Suppose we need the band gap of GePb5O8 (P-1) to be 2.55 eV, within 0.01 eV. Calculations with r2SCAN+rVV10 in VASP tell us which biaxial strain in the (001) plane achieves this. Calculations are available only at the following settings: -2, -1, 0, +1 and +2 %.

The first run, at +2 %, gives 2.48 eV. The opening run was placed at the edge of the range of settings. Its result fell short of the target, which leaves only the settings on one side to explore. Moving to 0 % gives 2.63 eV. From a linear estimate based on the last two runs, the target should be reached near +1.1 %. The closest setting we can use is +1 %, and it yields 2.55 eV. Since this agrees with 2.55 eV within the tolerance, the search is complete after three runs.